## Tuning the density of La2Ti2O7 (Cmc2_1) by biaxial strain in the (001) plane

I look for the biaxial strain in the (001) plane that gives La2Ti2O7 (Cmc2_1) a density of 5.822 g/cm³, within 0.005 g/cm³. Method: rev-vdW-DF2, run in CP2K. The available settings are -2.25, -1.5, -0.75 and 0 %, and nothing in between.

At 0 % the result is 5.738 g/cm³.

The value so far is too low. Since stretching a crystal usually lowers its density, I moved to -0.75 %, which gave 5.770 g/cm³.

The last two points, joined by a straight line, put the target near -1.97 %. Closest available: -2.25 %. It gives 5.834 g/cm³.

The target sits between the results at -2.25 % and -0.75 %. So I run -1.5 %. Result: 5.808 g/cm³.

No setting meets the tolerance. The target lies between the results of -2.25 % and -1.5 %, but neither is close enough. The closer one is -2.25 %, with 5.834 g/cm³. A straight line between the two results reaches 5.822 g/cm³ at about -1.90 %.